**Which pressure gives ZnCu (CsCl type) the wanted product of resistivity and mean free path**

The goal is the pressure at which ZnCu (CsCl type) has a product of resistivity and mean free path of 6.98 ×10⁻¹⁶ Ω m², to within 0.01 ×10⁻¹⁶ Ω m². Runs use revPBE+D3(BJ) in VASP. The crystal structures were relaxed beforehand with PBE. Only the settings 0, 2.5, 5, 7.5 and 10 GPa are available for runs.

At 5 GPa, the calculation gives 7.11 ×10⁻¹⁶ Ω m².

The value is too high. With a single point the direction is unclear, so we try 10 GPa, which gives 6.98 ×10⁻¹⁶ Ω m². With this result inside the tolerance, the search is complete.